**Tuning the density of ZrHf3 (Pmm2) by pressure**

This section determines, by PET-OMat-S calculations in UPET, the pressure for which the density of ZrHf3 (Pmm2) is 11.60 g/cm³, within 0.01 g/cm³. Results may be obtained at 0, 0.5, 1 and 2 GPa, but not at intermediate or other settings.

The search begins at 2 GPa, where the result is 11.71 g/cm³.
At this stage the result was too high. It is known that pressure raises the density. Accordingly, the search moved to 0.5 GPa, where the calculated value was 11.55 g/cm³.
A linear estimate from the last two runs places the target near 0.97 GPa. The closest available setting is 1 GPa, which gives 11.60 g/cm³.
This satisfies the tolerance. In total the search comprised three runs.